This section searches 12 crystals that contain cobalt for a volume per atom of 12.0 Å³ within 0.2 Å³, calculating one candidate after another with PBE in VASP. Values of mean atomic mass, already known for all candidates, are as follows.

| candidate | mean atomic mass (u) |
|---|---|
| Tb2TmCo7B2 (P6_3/mmc) | 77 |
| MnFe2CoNi2Pt2 (C2/m) | 92 |
| CoNiRu2 (Pmmm) | 80 |
| CoNi2Ru (C2/m) | 69 |
| Co4Pd8PbSb3 (Pmm2) | 104 |
| ErGaCo (Pnma) | 99 |
| TiCo2PdSi8 (P4/mmm) | 41 |
| Tm6Co6Sb17 (I-43m) | 119 |
| Lu3Co11B4 (P6/mmm) | 68 |
| Co3Ni2Si10 (I4/mmm) | 38 |
| Fe2CoNi (Imm2) | 57 |
| La4Co12Ge (Im-3m) | 79 |

For crystals that contain cobalt, earlier results indicate that the volume per atom is mostly larger where the mean atomic mass is higher. The search uses this as a guide.

1. ErGaCo is calculated first. Its volume per atom is 17.3 Å³.
2. Too high. Next: Lu3Co11B4, with a lower mean atomic mass (68 u). Result: 11.5 Å³.
3. A straight line through the last two results puts the target at a mean atomic mass of about 71 u. Of the crystals left, CoNi2Ru comes nearest, with 69 u, and gives 11.7 Å³.
4. Since the value lies below the target, Tb2TmCo7B2 is chosen for its higher mean atomic mass of 77 u. It yields 13.0 Å³.

The closest result, 11.7 Å³, belongs to CoNi2Ru. According to the results and the rule that guided the search, the wanted crystal should have a mean atomic mass of at least 69 u and at most 77 u. Since no untried candidate lies in this range, the search ends here, after four runs.